Among 9 crystals of space group Pm that contain oxygen, I searched for one with a shear modulus within 0.50 GPa of 41.22 GPa, calculating the candidates one at a time with MACE-MPA-0 in MACE.

For each candidate, the volume per atom is already known from earlier calculations. I collect these values in the following table.

```json
[
  {"candidate": "Zr3Si4SnS2O14", "volume per atom (Å³)": 12.935},
  {"candidate": "Mg3CdO4", "volume per atom (Å³)": 13.245},
  {"candidate": "Li4Cd2SiGeO8", "volume per atom (Å³)": 11.967},
  {"candidate": "AlGa2InCu2O8", "volume per atom (Å³)": 11.248},
  {"candidate": "Li4Zn2SiGeO8", "volume per atom (Å³)": 11.011},
  {"candidate": "Rb2Y2S3O", "volume per atom (Å³)": 25.665},
  {"candidate": "Li4Hg2SiGeO8", "volume per atom (Å³)": 12.214},
  {"candidate": "Al3InO6", "volume per atom (Å³)": 11.162},
  {"candidate": "ZnSiH2O4", "volume per atom (Å³)": 7.805}
]
```

For crystals of space group Pm that contain oxygen, earlier results indicate that a larger volume per atom mostly goes with a smaller value of shear modulus, and I chose the candidates with this in mind. A first run for Rb2Y2S3O gives 23.80 GPa. Too low, so I looked for a smaller volume per atom and took Mg3CdO4 (13.245 Å³). The result is 35.37 GPa. The result lies below the target, so the next candidate was AlGa2InCu2O8, with a smaller volume per atom of 11.248 Å³. Its result is 41.21 GPa. So this is the crystal that the search was meant to find, reached after three runs.